## Finding a crystal with a given elastic constant C12 among crystals that contain lead

Which of 13 crystals that contain lead has an elastic constant C12 of 46.90 GPa, within 4.00 GPa? Calculations in the unnamed plane-wave code with PBE answer this, one candidate after another.

We already have the volume per atom of each candidate from earlier calculations. The values are as follows.

```
candidate             structure  volume per atom (Å³)
WPbO4                  I4_1/amd                  18.0
Ba2TiPbO6                 Fm-3m                  14.5
TaNbAl2Pb4O12            I4/mmm                  12.5
YScPb                    I4/mmm                  27.5
Si2Pb                      P3m1                  27.0
NbPb2                    P6_222                  23.7
PbTiO3         cubic perovskite                  12.5
Zn2PbSe2S                 P-3m1                  21.5
LiPb                  CsCl type                  22.7
BaNb2PbO6                P4/mmm                  13.8
SnPb2Te2Se                P-3m1                  32.7
Sr2TiPbO6                P4/mmm                  14.0
MgPb                       R-3m                  26.9
```

Within crystals that contain lead, crystals with a larger volume per atom mostly show a lower elastic constant C12. This comes from earlier results. It guides which candidate we try. The search begins with Si2Pb, which gives 31.02 GPa. The value lies below the target. So the next candidate should have a smaller volume per atom. We take NbPb2, whose volume per atom is 23.7 Å³. The result is 47.46 GPa. This crystal meets the target within the tolerance. No further candidates are needed.